**Ge (P6_3/mmc): setting the maximum zone-centre phonon frequency without LO shift by changing the biaxial strain in the (10-10) plane**

The target is a maximum zone-centre phonon frequency without LO shift of 275.71 cm⁻¹ for Ge (P6_3/mmc), with a tolerance of 2.00 cm⁻¹. The biaxial strain in the (10-10) plane is varied, and each setting is calculated with PBEsol in GPAW. Only the values 0, +1.2, +2.4 and +3.6 % can be sampled in the calculations.

At 0 %, the first run gives 292.97 cm⁻¹. Run one used the outermost setting, and the value came out too high. The remaining settings are all on one side. The search moved to +2.4 %. This run gave 281.78 cm⁻¹. The last two runs, joined by a straight line, point to about +3.7 %. At +3.6 %, the nearest available setting, the result is 271.76 cm⁻¹. We found no setting that fits. +2.4 % and +3.6 % are neighbouring settings, and their results bracket the target of 275.71 cm⁻¹. Both fall outside the tolerance. +3.6 % gives the closest value, 271.76 cm⁻¹. A straight line between the two results meets the target at about +3.1 %.